Calculations with r2SCAN in GPAW 26.7.0 are used to find the pressure at which CdTe (zinc blende) has a density of 5.834 g/cm³, to within 0.020 g/cm³. No settings other than 0, 1, 2 and 4 GPa were considered in the runs.

At 0 GPa, the first run yields 5.692 g/cm³. The result is too low, and pressure raises the density. The next setting is therefore 1 GPa, for which 5.826 g/cm³ is obtained. The target is thus met within the tolerance after two runs.